The question addressed was which of 11 crystals of two elements attains a minimum direct gap of 2.820 eV, within 0.200 eV. The minimum direct gap was calculated successively for single candidates, using r2SCAN with GPAW 26.7.0. The calculations were based on structures relaxed in advance with PBE. The mean atomic mass was available for every candidate in advance and is tabulated below.

<table>
<tr><th>candidate</th><th>mean atomic mass (u)</th></tr>
<tr><td>SiGe5 (Imm2)</td><td>65</td></tr>
<tr><td>FeSi (P2_13)</td><td>42</td></tr>
<tr><td>Nb2O5 (Pbam)</td><td>38</td></tr>
<tr><td>BeS (zinc blende)</td><td>21</td></tr>
<tr><td>ZnS (wurtzite)</td><td>49</td></tr>
<tr><td>GaSb (wurtzite)</td><td>96</td></tr>
<tr><td>SiGe (Pmma)</td><td>50</td></tr>
<tr><td>KF (rock salt)</td><td>29</td></tr>
<tr><td>HfO2 (P2_1/c)</td><td>70</td></tr>
<tr><td>Y2O3 (P-3m1)</td><td>45</td></tr>
<tr><td>SnO2 (fluorite)</td><td>50</td></tr>
</table>

Among crystals of two elements, a higher mean atomic mass has mostly been found together with a smaller minimum direct gap in earlier results. The choice of the next candidate is guided by this.

1. The first candidate was FeSi, for which a minimum direct gap of 0.327 eV was obtained.
2. A result below the target was obtained, so BeS was selected, having a lower mean atomic mass of 21 u. The calculation gave 6.225 eV.
3. A linear estimate from the last two results placed the target at a mean atomic mass of about 33 u. The nearest candidate left was KF (29 u), which gave 6.633 eV.
4. The result for KF moved away from the target, contrary to the rule of thumb. The mean atomic mass is therefore not the only factor, and the search was continued. A result above the target was obtained, so Nb2O5 was selected, having a higher mean atomic mass of 38 u. The calculation gave 2.931 eV.

This crystal meets the tolerance and is recorded as the result of the search, which required four runs.